# Searching crystals of space group R-3m for a target formation energy

Candidates from a set of 11 crystals of space group R-3m are calculated one at a time with optPBE-vdW in VASP, until one shows a formation energy of -1.11 eV/atom within 0.08 eV/atom.

For each candidate, the volume per atom is known from earlier calculations and appears in the table below.

```
candidate  volume per atom (Å³)
LuCuO2                     15.0
CdGeN2                     17.0
TiVN2                       9.2
TiMoN2                     10.0
CdCN2                      13.8
InAgO2                     15.4
Sn2SeS3                    25.3
ScMn3S4                    17.3
Sn2TeS3                    27.1
CdSiN2                     16.1
TiAlN2                      9.1
```

Earlier results for crystals of space group R-3m show that those with a larger volume per atom mostly have a higher formation energy, and this trend guides the choice among the candidates.

The search begins with TiAlN2, which yields -1.52 eV/atom.

Being below the target, this points to a crystal with a larger volume per atom, and TiMoN2, at 10.0 Å³, yields -1.07 eV/atom.

The result identifies this crystal as the one sought.